The search covers 12 crystals that contain selenium and seeks a bulk modulus of 24 GPa, within 2 GPa, using PBEsol in GPAW for one candidate after another.

The following table gives the volume per atom of each candidate from earlier calculations.

| candidate | volume per atom (Å³) |
|---|---|
| MgGa2Se4 (I-42m) | 24.8 |
| CsLaSe2 (R-3m) | 35.0 |
| AlGaTl2Se4 (I-42m) | 25.2 |
| ZnSe (rock salt) | 18.3 |
| ZnCd2Se3 (P3m1) | 26.1 |
| MgZnSe2 (R3m) | 24.2 |
| Zn3HgSeS3 (P3m1) | 21.5 |
| MgZn2SeS2 (I-4m2) | 21.3 |
| ZnSnSe2 (Pm) | 25.7 |
| Ga4SiGeSe2 (I-4) | 23.6 |
| KInSe2 (I4/mcm) | 27.5 |
| Bi2SeO2 (I4/mmm) | 18.2 |

The search relies on a trend from earlier results for crystals that contain selenium: where the volume per atom is larger, the bulk modulus is mostly lower.

1. The first result, for Zn3HgSeS3, is 68 GPa.
2. Since the value lies above the target, the search picks KInSe2, whose volume per atom of 27.5 Å³ is larger. It gives 24 GPa.

This crystal is the one the search looks for, so the search stops here.